To find the strain along [001] under uniaxial stress at which Zn3Te2Se (I-4m2) has a minimum direct gap of 0.823 eV (within 0.006 eV), I did a series of LDA runs with Quantum ESPRESSO. The crystal structures themselves come from an earlier relaxation with PBEsol. The set-up only allows runs at -1.2, 0, +1.2 and +2.4 %, so I can't check any intermediate values.

I started at 0 %, which gave 0.909 eV. Since the result is above the target and one run says nothing about the direction, I ran a second calculation at -1.2 %, which came to 0.948 eV. Going by a straight line through the two most recent runs, the target should lie near +2.6 %. I used the nearest available setting, +2.4 %, which gave 0.822 eV. That falls within the tolerance, so no further runs were needed.

All the runs are set out below in chronological order.

```
strain (%)  minimum direct gap (eV)
0                             0.909
-1.2                          0.948
2.4                           0.822
```